For Cd4Te3Se (R3m), we seek the biaxial strain in the (10-10) plane that brings the volume per atom to 33.42 Å³, allowing a deviation of 0.06 Å³. The values come from VASP calculations with PBEsol. Calculations are available at 0, +1, +2 and +3 % and at no other settings.

A first calculation is made at +2 % and returns 33.30 Å³.

The value so far is too low. Since stretching a crystal usually gives it more volume, the next setting is +3 %, which gives 33.61 Å³. Between +2 % and +3 %, two adjacent settings, the target of 33.42 Å³ is passed, but both results miss it by more than the tolerance. Of these, +2 % comes nearest, at 33.30 Å³. Linear interpolation places the target at about +2.4 %.